Matching a target minimum direct gap within crystals that contain carbon

This section searches 10 crystals that contain carbon for a minimum direct gap of 2.5 eV, with a tolerance of 0.1 eV. The minimum direct gap is calculated for each candidate in turn, with PBE in CP2K 2026.2. The geometries come from an earlier relaxation with PBEsol. The mean atomic mass of each candidate is already known and is listed below:

\begin{tabular}{lrr}
\hline
candidate & structure & mean atomic mass (u) \\
\hline
TaGaC2 & P6\_3mc & 68.7 \\
SiGeSnCO8 & Imm2 & 30.0 \\
SrSe2C2N2 & C2/c & 42.5 \\
ZnCO3 & R-3c & 25.1 \\
MnCO3 & R-3c & 23.0 \\
Ge3SnC4 & P3m1 & 48.1 \\
MgCO3 & R-3c & 16.9 \\
SiC4 & R-3m & 15.2 \\
HfSi4C5 & R3m & 35.1 \\
HfSi3C4 & P3m1 & 38.8 \\
\hline
\end{tabular}

For crystals that contain carbon, earlier results suggest that the minimum direct gap is mostly smaller where the mean atomic mass is higher. The choice of candidates follows this trend.

First, HfSi3C4 is calculated. Its minimum direct gap is 1.0 eV. That is too low, so a crystal with a lower mean atomic mass comes next: MnCO3, whose mean atomic mass is 23.0 u. It gives 2.5 eV. With this result the target is met, and the search among the crystals is complete.